### Dependence of the mean nearest-neighbour distance of Mn2Ir2SiSn (Pmn2_1) on biaxial strain in the (001) plane

At what biaxial strain in the (001) plane does the mean nearest-neighbour distance of Mn2Ir2SiSn (Pmn2_1) reach 2.5153 Å within 0.0006 Å? Runs with PET-OMat-S in UPET settle this. Calculations are available only at -2, -1, 0, +1 and +2 %, so the answer must be chosen from these settings.

The first run, at 0 %, gives 2.5224 Å.

Because stretching a crystal usually moves its atoms apart, a value that is too high calls for a move to -2 %. That setting gives 2.5157 Å. The target of 2.5153 Å is thereby reached within the tolerance, after two runs in total.